## A target effective electron mass among crystals that contain yttrium

Which crystal, of 8 crystals that contain yttrium, reaches an effective electron mass of 0.280 mₑ, within 0.010 mₑ? Candidates are calculated singly with rev-vdW-DF2 in CP2K. The structures used here are PBEsol relaxations.

Below is the band gap for each candidate, as found in earlier calculations.

| candidate | structure | band gap (eV) |
|---|---|---|
| YClO | P4/nmm | 5.12 |
| YSc2AlN4 | P1 | 0.38 |
| YScNb2O8 | P2 | 3.33 |
| Y2ScAlGa4N8 | C2/m | 1.34 |
| YSc2In2N5 | Immm | 1.06 |
| YSc2Al2N5 | Immm | 0.51 |
| YSc2InN4 | P2/m | 0.77 |
| YScAlN3 | P3m1 | 2.19 |

Earlier results for crystals that contain yttrium suggest that a larger band gap usually comes with a larger effective electron mass. The search uses this.

For YClO, the first candidate, the effective electron mass comes out as 0.542 mₑ. The last result is too high. A smaller band gap points to YScNb2O8 (3.33 eV), which gives 2.149 mₑ. The result of YScNb2O8 is further from the target, not closer. So more than the band gap is at work. The search goes on. Since the value is too high, YSc2Al2N5 is tried next for its smaller band gap of 0.51 eV. It gives 0.324 mₑ. A straight line through the last two results puts the target at a band gap of about 0.44 eV. YSc2AlN4 comes nearest among those left, at 0.38 eV, and gives 0.273 mₑ. This is the crystal that was looked for, so the search ends.